Among 10 crystals that contain nickel, the one with a longitudinal speed of sound of 4.9 km/s, within 0.1 km/s, was sought. The longitudinal speed of sound was calculated for one candidate at a time at the SevenNet-l3i5 level with SevenNet.

Values of the volume per atom are available from earlier calculations for all candidates and are collected in the following table.

```
candidate           structure  volume per atom (Å³)
Fe2Co5NiPt8             I-42m                  13.3
Al3NiN                  Pm-3m                  11.9
Al4CoNi2Cu               Pmmm                  12.2
Ni2CuSn3                 R-3c                  17.9
CoNiMoSi6                I4mm                  14.0
VNiSb            half-Heusler                  17.1
FeNiPt2                  Pmmm                  13.6
Ni3Pd                P6_3/mmc                  12.1
CoNiSiGe                 Pmm2                  12.3
Al12Ni2Rh6IrRu3          Fmm2                  13.3
```

Candidates were selected with the help of earlier results for crystals that contain nickel, which show that a larger volume per atom mostly coincides with a lower longitudinal speed of sound.

A value of 8.6 km/s was obtained for the first candidate, Al3NiN. A crystal with a larger volume per atom was required, since the result was too high. For VNiSb, with 17.1 Å³, the calculation yielded 4.9 km/s. Agreement within the tolerance was thereby obtained, and the search among the crystals was ended after two runs.